Below, 9 films that contain gallium are examined one at a time until one has an electron affinity within 0.1 eV of 4.5 eV. Each electron affinity is calculated with PBEsol in ABINIT. Earlier calculations give the band gap for every candidate, as shown in the following table.

```
candidate        crystal structure   film  band gap (eV)
Ga5As2P3(11-20)                R3m  5.9 Å            0.2
Ga5As3P2(11-20)                R3m  3.9 Å            1.6
Ga2O3(0001)                   R-3c  9.0 Å            2.9
AlGaAsP(11-20)                P3m1  9.8 Å            1.3
GaP(110)               zinc blende  5.8 Å            0.3
LiGaO2(001)               P4_12_12  9.6 Å            2.7
GaInSb2(11-20)                P3m1  6.7 Å            0.5
GaAlN2(11-20)                 P3m1  7.9 Å            2.2
InGaZnO4(11-20)                R3m  8.3 Å            1.4
```

Earlier results for films that contain gallium show that those with a larger band gap mostly have a smaller electron affinity. This guides the choice of the next candidate. We start with Ga5As2P3(11-20). Its electron affinity is 5.0 eV. Since the result exceeds the target, the next choice is AlGaAsP(11-20), whose band gap of 1.3 eV is larger. It yields 4.0 eV. A straight line through the last two results puts the target at a band gap of about 0.8 eV. Of the remaining candidates, GaInSb2(11-20) comes nearest (0.5 eV), and it gives 4.5 eV. This crystal is the one the search was for. It took three runs to find it.